## The strain along [001] under uniaxial stress at which Zn6WTeN8 (Pm) reaches the wanted volume per atom

For Zn6WTeN8 (Pm), we want a volume per atom of 12.31 Å³ (within 0.01 Å³) and ask which strain along [001] under uniaxial stress gives it. Calculations with PBEsol in VASP 6.6.1 were used to find out. The calculations could be done at -2.4, -1.2, 0, +1.2 and +2.4 % only.

The run at -1.2 % comes out at 12.25 Å³.

Since stretching a crystal usually gives it more volume and our value was too low, it made sense to try 0 % next. That run gave 12.31 Å³. This is close enough to 12.31 Å³, and we are done after two runs.